## Screening of crystals of space group Cm that contain sulfur for a target minimum direct gap

For 11 crystals of space group Cm that contain sulfur, the minimum direct gap is computed one by one with r2SCAN using VASP, until a value of 2.723 eV within 0.070 eV is found. Structural relaxation was carried out in advance with PBEsol.

For each candidate, the mean atomic mass is available in advance, as shown below.

```
candidate,mean atomic mass (u)
Mg2ZnCdS4,44.3
Zn5Se2S3,58.1
CdHg2S3,101.6
ZnPbS2,84.2
Cd4Se3S,89.8
Ge5Te4S,90.6
Sn3TeSe4S,92.4
Cd5PbSe3S3,91.9
LiLu4CuAg2S8,77.7
Zr4Se3S5,63.5
In4Te2SeS,103.2
```

Earlier results for crystals of space group Cm that contain sulfur show that a higher mean atomic mass mostly goes with a smaller minimum direct gap. This is used to guide the choice of candidates.

Starting with ZnPbS2, the result is 1.923 eV.

Too low a value calls for a lower mean atomic mass, and Zr4Se3S5, with 63.5 u, is calculated next, yielding 0.347 eV.

Contrary to the rule of thumb, the result for Zr4Se3S5 moved away from the target. The mean atomic mass is therefore not a sufficient guide, and the search is continued. As the value lies below the target, Mg2ZnCdS4 is selected, having a lower mean atomic mass of 44.3 u. It gives 2.744 eV.

This is the crystal that was sought, and the search ends after three runs.